### Target ionisation energy among films that contain tellurium

Which of 12 films that contain tellurium has an ionisation energy of 5.571 eV, within 0.040 eV? The ionisation energy is calculated with PBE in VASP, one candidate at a time.

Each candidate's mean nearest-neighbour distance, taken from earlier calculations, is listed below.

```
candidate         crystal structure                     film  mean nearest-neighbour distance (Å)
Sn2TeS3(110)                   Imm2                    5.4 Å                                2.560
MgTe(10-10)                  P6_3mc                   12.0 Å                                2.747
ZnCdTeSe(11-20)                 R3m                    8.8 Å                                2.543
TeS3(111)                     Im-3m                    9.6 Å                                2.397
Zn4CdTeS4(010)                  R3m                    6.0 Å                                2.356
In2Sb2Te5Se(010)                 Cm                    4.3 Å                                2.741
GeTe(11-20)                       –  13 Å, Ge at the surface                                2.809
KNaTe(001)                     Pnma                   18.8 Å                                3.231
Pd2TeSe3(100)                  P2_1                   12.1 Å                                2.447
Si5Te2O8(001)                     –   9 Å, Te at the surface                                1.718
Sn3TeSe2(11-20)               P-3m1                    4.4 Å                                2.809
InTe(101)                    I4/mcm                    5.5 Å                                2.946
```

Among films that contain tellurium, a larger mean nearest-neighbour distance has mostly gone with a lower ionisation energy in earlier results, and the choice follows this.

Start with InTe(101): 4.626 eV.

The result is too low. Zn4CdTeS4(010), with the smaller mean nearest-neighbour distance of 2.356 Å, follows and gives 5.649 eV.

The last two results, joined by a straight line, point to a mean nearest-neighbour distance near 2.401 Å. TeS3(111), at 2.397 Å, comes nearest and gives 5.561 eV.

This crystal is therefore the answer, found after three runs.